# Selecting from crystals of space group C2/m by minimum optical phonon frequency

Calculations with PET-MAD-S 1.6 in UPET, one candidate at a time, look for a minimum optical phonon frequency of 37.07 cm⁻¹ within 4.00 cm⁻¹ among 11 crystals of space group C2/m. From previous calculations, the candidates have the following bulk moduli:

```
candidate  bulk modulus (GPa)
Ta2I                   112.28
Hf5NbC6                232.21
Cu3AuSn4                83.92
Ti3Mo5                 165.10
Pb5SeS4                 54.48
LiAg3Br4                39.67
TiTa2NbC4              245.34
Sc4InN5                189.37
Sc4AlN5                205.67
ZrHfMo2C4              257.27
Sc4GaN5                203.40
```

The search is guided by earlier results for crystals of space group C2/m: where the bulk modulus is higher, the minimum optical phonon frequency is mostly higher as well.

Ti3Mo5 first. Its minimum optical phonon frequency comes out as 131.07 cm⁻¹.

Above the target, so a lower bulk modulus is tried next. LiAg3Br4, at 39.67 GPa, gives 34.43 cm⁻¹.

Match found after two runs: this crystal meets 37.07 cm⁻¹ within tolerance.